Starting from 10 crystals that contain zirconium, candidates were calculated one by one with rVV10 in Quantum ESPRESSO 7.5 to find one with a mean nearest-neighbour distance of 2.42 Å, within 0.03 Å.

The table below gives the known mean atomic mass of each candidate.

| candidate | structure | mean atomic mass (u) |
|---|---|---|
| ZrTe2 | Pa-3 | 115.47 |
| ZrO2 | fluorite | 41.07 |
| Zr2SeS3 | P3m1 | 59.60 |
| ZrPtSi | half-Heusler | 104.80 |
| ZrIN | Pmmn | 77.38 |
| Zr2HC | R-3m | 48.87 |
| ZrN | rock salt | 52.62 |
| ZrBrN | Pmmn | 61.71 |
| ZrAg | CsCl type | 99.55 |
| ZrCu | CsCl type | 77.39 |

The choice of the next candidate was guided by earlier results for crystals that contain zirconium: in these, a higher mean atomic mass was mostly found together with a larger mean nearest-neighbour distance.

The first calculation, for ZrBrN, gave a mean nearest-neighbour distance of 2.37 Å. The value fell short of the target, so the search moved to a higher mean atomic mass, taking ZrIN (77.38 u). It gave 2.44 Å. This crystal satisfied the target within the tolerance, and no further candidates were checked.